Our task is to find, among 10 crystals that contain magnesium, a crystal whose shear modulus equals 78 GPa within 3 GPa. Calculations with MACE-MPA-0 in MACE are carried out for one candidate at a time.

The formation energy of each candidate is known from earlier calculations and is listed in the following table.

| candidate | formation energy (eV/atom) |
|---|---|
| MgSb2O6 (Cmmm) | −1.87 |
| Mg3Al2SnO8 (Cm) | −2.72 |
| Mg2BiSb3O12 (Cmm2) | −1.80 |
| MgZnRh4O8 (F-43m) | −1.22 |
| MgGa2O4 (R3m) | −2.27 |
| MgZn2HgO4 (Pm) | −1.53 |
| MgHfAl2O6 (P4/mmm) | −2.79 |
| Y2Mg3Bi4 (P-43m) | −0.28 |
| Mg3Cu5O8 (Pm) | −1.36 |
| LuMg2 (P6_3/mmc) | 0.03 |

For crystals that contain magnesium, earlier results indicate that the shear modulus is mostly lower where the formation energy is higher. The choice of candidate is guided accordingly.

The search starts at MgZnRh4O8, whose calculated shear modulus is 41 GPa.

Since the value is too low, the next candidate should have a lower formation energy. We choose MgSb2O6 (−1.87 eV/atom), which gives 84 GPa.

The last two results suggest, on a straight line, a formation energy of about −1.78 eV/atom. We therefore calculate Mg2BiSb3O12, whose formation energy of −1.80 eV/atom is the closest remaining, and obtain 80 GPa.

The target is met by Mg2BiSb3O12, at 80 GPa. In all, three runs were needed.